The task for ScS (rock salt) is to find the pressure that brings its density to 3.671 g/cm³, within 0.010 g/cm³, using MACE-MPA-0 calculations in MACE 0.3.16. Of all possible settings, only 0, 2, 4 and 8 GPa can be used in a run.

The search starts at 0 GPa, which gives 3.630 g/cm³. With the value too low and the fact that pressure raises the density, 2 GPa is the next setting to run. It yields 3.695 g/cm³. Closing this search with no hit. Best result is 3.695 g/cm³ from 2 GPa. The target, 3.671 g/cm³, falls between the results for the adjacent settings 0 GPa and 2 GPa, and a straight line between them would reach it near 1.3 GPa.